# Density of Sb2Te3 (R-3m) as a function of share of Sb replaced by Bi

This entry determines the share of Sb replaced by Bi at which Sb2Te3 (R-3m) attains a density of 7.50 g/cm³, within a tolerance of 0.06 g/cm³. The calculations use r2SCAN+D4 and were run in VASP. Calculations can be performed only at the following settings: 0, 25, 50, 75 and 100 %.

The initial run is made at 50 %. It gives 6.92 g/cm³. The value falls short of the target. One run alone does not indicate the direction of change, so a further run follows at 75 %, giving 7.23 g/cm³. On a linear estimate from the preceding two runs, the target should be met near 97 %. The next run is at 100 %, the nearest setting available, and gives 7.52 g/cm³. The target is reached at 100 %, with 7.52 g/cm³. A total of three runs was needed.